At which biaxial strain in the (11-20) plane does the volume per atom of Nb4AlC3 (P6_3/mmc) come to 12.695 Å³, within 0.020 Å³? Calculations with r2SCAN in VASP 6.6.1 are used to answer this. Results can be obtained for -2.25, -1.5, -0.75 and 0 %, and for no setting in between or beyond.

A first run at 0 % yields 12.959 Å³. So far the result is too high. It is known that stretching a crystal usually gives it more volume. This points to -0.75 % as the next setting, and it gives 12.822 Å³. From a straight line through the two latest points, the target lies at about -1.45 %. At -1.5 %, the nearest setting, the result is 12.691 Å³. This run is within the tolerance. No further settings are tried.